This entry tracks a search for the strain along [100] under uniaxial stress that brings the mean nearest-neighbour distance of Si7Sn (Cm) to 2.392 Å, within 0.001 Å, using PBEsol calculations in VASP 6.6.1. Calculations are available only at the following settings: 0, +1.5, +3 and +4.5 %.

At 0 %, the starting point, the result is 2.378 Å. The value so far is too low. Since stretching a crystal usually moves its atoms apart, the next setting to try is +1.5 %, which gives 2.384 Å.

From the last two runs, a linear estimate places the target at about +3.5 %. At +3 %, the closest available setting, the result is 2.389 Å. A straight-line estimate through the last two runs lands at about +3.9 %. Since +4.5 % is the nearest available setting, that was run next, giving 2.393 Å. This is within the tolerance of the target, so the search stops here after four runs.